Finding the pressure at which Cs2NaLaCl6 (P4/mmm) reaches a target volume per atom

Using MACE-MPA-0 in MACE 0.3.16, I look for the pressure at which Cs2NaLaCl6 (P4/mmm) reaches a volume per atom of 27.34 Å³, within 0.40 Å³. The settings I can compute are limited to 0, 2, 4, 6 and 8 GPa.

My first run is at 0 GPa. It gives 35.30 Å³. My current result is too high, and pressure lowers the volume per atom. I therefore chose 2 GPa and obtained 32.18 Å³.

A straight line through the last two runs reaches the target at about 5.1 GPa. The nearest available setting is 6 GPa, which gives 28.68 Å³. Drawing a straight line through the last two results puts the target near 7.5 GPa. At 8 GPa, the nearest setting, I obtain 27.53 Å³. The value is close enough to 27.34 Å³, so I end the search after four runs.

For reference, I give the full list of runs in the order in which they were carried out.

| pressure (GPa) | volume per atom (Å³) |
|---|---|
| 0 | 35.30 |
| 2 | 32.18 |
| 6 | 28.68 |
| 8 | 27.53 |